### Mean nearest-neighbour distance of In3Cu2Sn (Amm2) as a function of pressure

At which pressure does the mean nearest-neighbour distance of In3Cu2Sn (Amm2) come to 2.8020 Å, within 0.0030 Å? Calculations with PET-OMat-S in UPET give the answer. Results can be looked up for the settings 0, 1.5, 3 and 4.5 GPa, but not for any intermediate setting.

The search begins with a run at 0 GPa. The result is 2.8578 Å. The value so far is too high. Since pressure usually brings the atoms closer together, the next run moves to 3 GPa, which gives 2.8163 Å.

Drawing a straight line through the last two results, we expect the target at about 4.0 GPa. The run at 4.5 GPa, the nearest setting we can use, gives 2.8013 Å. That is close enough to the target of 2.8020 Å, and the search ends after three runs.